### Screening crystals of four elements for a target minimum direct gap

We search 14 crystals of four elements for a minimum direct gap of 3.382 eV. The tolerance is 0.100 eV. Candidates are calculated one after the other with PBEsol in Quantum ESPRESSO.

Earlier calculations provide the following values of volume per atom.

```
candidate    structure  volume per atom (Å³)
SrCaSb4O12       P-31m                 14.01
Na2WSnO6           R-3                 11.72
Mg2ZrTiO6           R3                 10.84
Al7Sb2As2P3        R3m                 23.43
KHf2AlO6          Amm2                 17.74
Al2GeSnO6           R3                 10.21
Na2YAgBr6        Fm-3m                 32.94
BaZrAl2O6       P2_1/c                 13.62
Sn2Pb4P2O13       Imm2                 12.38
NaLiI2O6            Pc                 16.83
LiGeBO4            I-4                 10.03
BaSrCdP2        Cmc2_1                 27.60
CsCdI2Br          Pmmm                 37.66
Al2Ga2As3P          Pm                 22.14
```

In earlier results for crystals of four elements, a smaller minimum direct gap mostly comes with a larger volume per atom. Candidates are chosen with this in mind.

We start with BaSrCdP2. It gives 0.876 eV. Since this is too low, a crystal with a smaller volume per atom is taken next: Mg2ZrTiO6, with a volume per atom of 10.84 Å³, which gives 3.879 eV. By a straight line through the last two points, the target lies near a volume per atom of 13.61 Å³. We take BaZrAl2O6, with 13.62 Å³, and obtain 3.969 eV. The value for BaZrAl2O6 moved away from the target. Thus volume per atom is not the only factor. We go on. Since the value is too high, we try KHf2AlO6. Its volume per atom of 17.74 Å³ is larger. The result is 3.445 eV. It meets the target within the tolerance. The search ends after four runs.